Which of 13 crystals of space group R3m has a band gap of 2.259 eV, within 0.100 eV? You calculate the band gap for one candidate at a time with PBEsol+SOC in GPAW. The crystal structures were relaxed with PBEsol before these calculations.

The table gives the mean atomic mass, already known, for every candidate.

| candidate | mean atomic mass (u) |
|---|---|
| GeTe | 100 |
| Si3GeSn2N8 | 36 |
| Li3SbTe3S | 70 |
| BaTiO3 | 47 |
| GeS | 52 |
| Zr2Si3GeN8 | 32 |
| GaAlP2 | 40 |
| Si6SnC | 37 |
| SnTe | 123 |
| ZrSiC2 | 36 |
| NaNbO3 | 33 |
| LiNbO3 | 30 |
| GaAlN2 | 31 |

Among crystals of space group R3m, those with a higher mean atomic mass mostly have a smaller band gap in earlier results, and this guides our choice.

The search begins with GeS. The calculation yields a band gap of 0.200 eV. The value is too low. Next is LiNbO3, whose mean atomic mass of 30 u is lower, and the result is 2.639 eV. Joining the last two results by a straight line, you expect the target at a mean atomic mass of about 33 u. You pick NaNbO3, at 33 u, and get 2.204 eV. That matches the target of 2.259 eV, and the search ends after three runs.